To identify which of 10 crystals of three elements has a formation energy of -3.195 eV/atom within 0.100 eV/atom, we compute the formation energy of individual candidates sequentially with PBEsol in GPAW. The table below lists the previously known mean atomic mass of each candidate.

```json
[
  {"candidate": "Sr2WO5 (C2/m)", "mean atomic mass (u)": 54.9},
  {"candidate": "Sc2Hf2Al3 (P6/mmm)", "mean atomic mass (u)": 75.4},
  {"candidate": "RbMgF3 (cubic perovskite)", "mean atomic mass (u)": 33.4},
  {"candidate": "ZrAlB4 (Pmmm)", "mean atomic mass (u)": 26.9},
  {"candidate": "TaWC2 (R-3m)", "mean atomic mass (u)": 97.2},
  {"candidate": "MnIn2O4 (spinel)", "mean atomic mass (u)": 49.8},
  {"candidate": "CuPtGe2 (Pnnm)", "mean atomic mass (u)": 101.0},
  {"candidate": "ZrNb3N4 (I4/mmm)", "mean atomic mass (u)": 53.2},
  {"candidate": "ZrSi2Ge3 (Cm)", "mean atomic mass (u)": 60.9},
  {"candidate": "In3Sb2As (Cmc2_1)", "mean atomic mass (u)": 110.5}
]
```

Among crystals of three elements, previous calculations indicate that a higher mean atomic mass generally accompanies a higher formation energy, and the selection is made accordingly.

1. For the first candidate, In3Sb2As, the calculation yields -0.111 eV/atom.
2. The result being too high, the search proceeds to RbMgF3, whose mean atomic mass of 33.4 u is lower. It returns -3.260 eV/atom.

Accordingly, this is the crystal in question, and the search ends here.